This search uses PBE+U in VASP to calculate the volume per atom of 12 crystals of three elements, one at a time, until one comes to 20.87 Å³ within 0.60 Å³. Already known for all candidates is the mean atomic mass, listed below.

```
candidate           mean atomic mass (u)
Cr2Te2O9 (Fdd2)                     38.7
MnTl4F7 (I-4m2)                     83.8
Eu3Pd6Ge2 (Im-3m)                  112.7
Li3EuAl8 (Cmmm)                     32.4
Eu4Ir7As6 (Im-3m)                  141.3
Gd3Pd20P6 (Fm-3m)                   96.1
EuCd9Ni2 (P6/mmm)                  106.8
EuAl2Au2 (P4/nmm)                  120.0
CrSnO3 (P2_1/m)                     43.7
Mn2As3O10 (P2_1/m)                  33.0
Ni4SiO7 (P6_3)                      31.2
Eu2AlSi (C2/c)                      89.7
```

Previous results for crystals of three elements point to a simple pattern. Where the mean atomic mass is higher, the volume per atom is mostly larger as well, and the search follows that.

We start with CrSnO3. Its volume per atom comes out at 11.61 Å³. Since the value falls short, we turn to Eu3Pd6Ge2, with a higher mean atomic mass of 112.7 u. The result is 20.87 Å³. This is the crystal we were looking for, found after two runs.